# The biaxial strain in the (11-20) plane at which Hf2CN (R-3m) reaches a target volume per atom

We sought the biaxial strain in the (11-20) plane at which the volume per atom of Hf2CN (R-3m) reaches 12.518 Å³, within 0.040 Å³, using PBE calculations in CP2K. Calculations are available only at 0, +1, +2 and +3 %.

A first calculation at 0 % yielded 12.036 Å³. So far the result is too low. It is known that stretching a crystal usually gives it more volume. The search therefore moves to +1 %. There the value is 12.218 Å³.

Drawing a straight line through the last two results gives about +2.6 % for the target. The closest setting available, +3 %, gave 12.592 Å³. The runs at +1 % and +3 % enclose the target. The next run, at +2 %, gave 12.403 Å³. No available setting meets the tolerance. The results for +2 % and +3 %, two adjacent settings, lie on either side of 12.518 Å³. The better of these is +3 %, giving 12.592 Å³. Interpolating linearly between them, the target would be reached at about +2.6 %.